The aim is to identify, among 11 crystals that contain iodine, one with a band gap of 1.675 eV within 0.100 eV. The candidates are calculated one after the other with r2SCAN in VASP.

The formation energy of each candidate is known from earlier calculations and is listed in the table below.

| candidate | formation energy (eV/atom) |
|---|---|
| Cs2V2I3Br3 (P-6m2) | -1.560 |
| CsRbSnI5Cl (Imm2) | -1.281 |
| KSrI3 (P4/mbm) | -1.949 |
| Cs2SnI4BrCl (I4mm) | -1.367 |
| CsGeI2Br (Pmmm) | -1.105 |
| Sr2IBr3 (P-6m2) | -2.222 |
| Zn4CI4 (I4/mmm) | 0.320 |
| Cs2LiLaI6 (Fm-3m) | -1.864 |
| RbAuI3 (C2/m) | -0.934 |
| CsICl2 (R-3m) | -1.369 |
| CsSnIBrCl (Pmm2) | -1.398 |

The choice is guided by a trend seen in earlier results for crystals that contain iodine: among them, a higher formation energy mostly goes with a smaller band gap.

The calculation is first performed for RbAuI3, yielding a band gap of 0.844 eV.

A crystal with a lower formation energy is needed because the last value is too low. The choice falls on Cs2SnI4BrCl (formation energy -1.367 eV/atom), which gives 0.759 eV.

The calculation for Cs2SnI4BrCl leads away from the target, contrary to the rule of thumb. Other factors besides the formation energy must be involved, and the search is resumed. To raise the result, a crystal with a lower formation energy is required, and KSrI3, with -1.949 eV/atom, is selected. It gives 4.087 eV.

If the last two results are joined by a straight line, the target corresponds to a formation energy of about -1.527 eV/atom. Among the remaining crystals, Cs2V2I3Br3, at -1.560 eV/atom, lies nearest. It yields 1.644 eV.

The target of 1.675 eV is met within the tolerance, and the search among the crystals ends here.